Search among crystals of space group P3m1 that contain carbon for a given elastic constant C33

Search among 13 crystals of space group P3m1 that contain carbon for an elastic constant C33 of 379 GPa, tolerance 6 GPa. Each candidate run separately with PBE in GPAW.

Below is the mean nearest-neighbour distance for every candidate, taken from earlier calculations.

| candidate | mean nearest-neighbour distance (Å) |
|---|---|
| TaNbC | 2.1958 |
| MoSi3C4 | 1.9137 |
| SiPbC2 | 2.0259 |
| NbVC | 2.0974 |
| Si3PbC4 | 1.9254 |
| SiC2 | 1.7276 |
| TiWC | 2.1220 |
| Al2CS | 2.0474 |
| TaSiC2 | 1.9728 |
| HfSiC2 | 1.9966 |
| Si4SnC5 | 1.9122 |
| WSiC2 | 1.9471 |
| ZrWC | 2.1952 |

For crystals of space group P3m1 that contain carbon, a larger mean nearest-neighbour distance mostly goes with a lower elastic constant C33. That is from earlier results. We use it to pick the next candidate.

Started with Al2CS. Got 141 GPa. This is below the target, so a crystal with a smaller mean nearest-neighbour distance is next: SiC2, with 1.7276 Å. It gives 664 GPa. Linear estimate: mean nearest-neighbour distance near 1.9019 Å. Nearest remaining candidate is Si4SnC5, at 1.9122 Å. Got 476 GPa. Linear estimate for mean nearest-neighbour distance: 2.0074 Å. HfSiC2 is closest among those left, with 1.9966 Å. Value 360 GPa. From the last two results, a straight line points to a mean nearest-neighbour distance of about 1.9828 Å. Ran TaSiC2 (1.9728 Å): 376 GPa. This is the crystal we were looking for. The search ends.